Among 13 crystals of four elements, we look for a minimum direct gap of 3.4 eV, allowing a tolerance of 0.1 eV. The minimum direct gap is computed with r2SCAN in VASP, one candidate at a time. As a starting point, the table below gives the formation energy of each candidate, taken from earlier calculations.

| candidate | formation energy (eV/atom) |
|---|---|
| MgZnCd2O4 (Pm) | -1.729 |
| LaY2Sc3O9 (Cm) | -3.766 |
| Li2NbVO6 (Fm-3m) | -2.491 |
| LaScB2Se6 (R-3) | -1.055 |
| ScGaIn4N6 (P3) | -0.494 |
| Zn7HgTe7Se (Pm) | -0.524 |
| Mg2AlInO5 (P6_3/mmc) | -2.776 |
| Cd4Hg2SeS5 (P3m1) | -0.597 |
| Na6SbAsO8 (P23) | -1.790 |
| Sc3Ge2BiTe8 (Pm) | -0.551 |
| Ba3Ti2SnO9 (Cmmm) | -3.133 |
| K3NaSe2O6 (P-3) | -1.617 |
| ScAl2InO6 (P-3m1) | -3.101 |

Among crystals of four elements, a higher formation energy has mostly gone together with a smaller minimum direct gap in earlier results, and the choice of candidates is guided by this.

1. We start with LaScB2Se6, which gives 2.1 eV.
2. The result lies below the target. Moving to a lower formation energy, we calculate Na6SbAsO8 (formation energy -1.790 eV/atom) and find 3.3 eV.

No further crystals need to be examined, since this one meets the target within the tolerance.